# Finding the thickness of a film with (11-20) faces that gives ZnInAsSe (R3m) a wanted ionisation energy

At which thickness of a film with (11-20) faces does the ionisation energy of ZnInAsSe (R3m) reach 6.18 eV, within 0.02 eV? This is answered with HISS calculations in the unnamed plane-wave code. All structures used here come from an earlier relaxation with HSE06. The available settings are 4.2, 8.3, 12.5 and 16.7 Å. Runs at other values are not possible.

Starting at 12.5 Å, the value comes out as 5.91 eV. That is lower than wanted, but from one run the direction is unclear. A run at 8.3 Å gives 6.03 eV. That moved toward the target without reaching it. Going further, to 4.2 Å, gives 6.17 eV. This is within the tolerance, so the search stops here.

All runs from this search are collected below in the order they were carried out.

| thickness (Å) | ionisation energy (eV) |
|---|---|
| 12.5 | 5.91 |
| 8.3 | 6.03 |
| 4.2 | 6.17 |